We search 10 crystals of three elements for a crystal whose band gap is 1.48 eV to within 0.20 eV. Each candidate is calculated separately with HSE06, using VASP 6.6.1. The structures were not relaxed with the method used for these calculations. They come from an earlier relaxation with PBEsol. The table gives the known mean atomic mass of every candidate.

| candidate | structure | mean atomic mass (u) |
|---|---|---|
| ZrSi3O8 | Cmmm | 25.29 |
| InNi3N | Pm-3m | 60.98 |
| TaCuO3 | Cmcm | 58.50 |
| KAuO2 | P2_1/c | 67.02 |
| MnNiF6 | R-3 | 28.45 |
| AlInAs2 | R3m | 72.91 |
| In3Sb2As | P3m1 | 110.48 |
| Sn4SeS7 | R3m | 64.85 |
| YCrO3 | Pnma | 37.78 |
| Li8GeO6 | R-3 | 14.94 |

Among crystals of three elements, a higher mean atomic mass has mostly gone with a smaller band gap in earlier results. This guides which candidate to try next. First, TaCuO3 is calculated, with a result of 2.61 eV. This is too high, so we move to a crystal with a higher mean atomic mass: AlInAs2, with 72.91 u. It gives 1.39 eV. That is within the tolerance, so the search ends with this crystal.